### Screening crystals of space group I-42d for a set value of band gap

Using r2SCAN in VASP 6.6.1, we calculate the band gap of 11 crystals of space group I-42d one by one until one reaches 2.90 eV within 0.10 eV.

Earlier calculations have already provided the formation energy of every candidate:

| candidate | formation energy (eV/atom) |
|---|---|
| AlAuSe2 | -0.568 |
| Al2GeSe | -0.437 |
| CuPN2 | -0.333 |
| CdGeP2 | -0.162 |
| TiCdN2 | -0.891 |
| BSi2As | -0.094 |
| TlCuS2 | -0.327 |
| Ti2GaPt2Sb | -0.968 |
| Mg2GeO4 | -2.527 |
| CuSiP2 | -0.172 |
| SnO2 | -1.429 |

In earlier results for crystals of space group I-42d, the band gap is mostly smaller where the formation energy is higher. This is used to pick candidates. We start with CuSiP2. Its band gap comes out as 0.00 eV. Below target. The next candidate, SnO2, has a lower formation energy of -1.429 eV/atom and gives 2.94 eV. This crystal fits the target within tolerance, so the search stops here.